At what biaxial strain in the (100) plane is the volume per atom of LuTa3O9 (P2_1/m) equal to 11.768 Å³, within 0.020 Å³? PBEsol calculations in VASP give the answer. Calculations can be done at -2.25, -1.5, -0.75 and 0 % and at no other setting.

First run: 0 %, result 12.111 Å³. -1.5 % comes next, because stretching a crystal usually gives it more volume and the value so far is too high. It gives 11.875 Å³.

A straight line through the two latest runs points to about -2.18 %. The run at -2.25 %, closest to it, gives 11.759 Å³. Close enough to the target. Search finished after three runs.